### Searching among crystals that contain gold for a given degree of spin polarisation near the Fermi level

Which of 15 crystals that contain gold has a degree of spin polarisation near the Fermi level of 98.84 %, to within 4.00 %? We calculate the degree of spin polarisation near the Fermi level with PBE in CP2K 2026.2, one candidate at a time. We did not relax the structures with the same method: that step had already been done with PBEsol. The following table gives the mean atomic mass of all candidates, known before the search begins.

```
candidate           mean atomic mass (u)
Mn2Au3Rh3 (P-4m2)                  126.2
TiAu (CsCl type)                   122.4
Mn2AlAu (Pmmm)                      83.5
Cr2AuBiO6 (Pmm2)                    60.6
MnAu2 (I4/mmm)                     149.6
TiAu2 (I4/mmm)                     147.3
Mn2AgAuAs2 (P-4m2)                  94.1
Fe6AuPt (P4/mmm)                    90.9
FeNiAu2 (P4/mmm)                   127.1
V2AuBiO6 (Pmm2)                     60.4
AlNi6Au (P4/mmm)                    72.0
Mn2FeAuO6 (R3)                      45.9
Ni2AgAu (Pmm2)                     105.6
TiAu (Pmma)                        122.4
Mn2Au3Ir3 (P-4m2)                  159.7
```

Earlier results for crystals that contain gold show that those with a higher mean atomic mass mostly have a lower degree of spin polarisation near the Fermi level. We use this to guide the choice.

1. First we calculate Mn2Au3Rh3 and find 31.08 %.
2. Too low, then, and so the next candidate should have a lower mean atomic mass. We take Mn2FeAuO6 (45.9 u) and find 99.96 %.

The search is finished, since this crystal comes close enough to 98.84 %. It took two runs.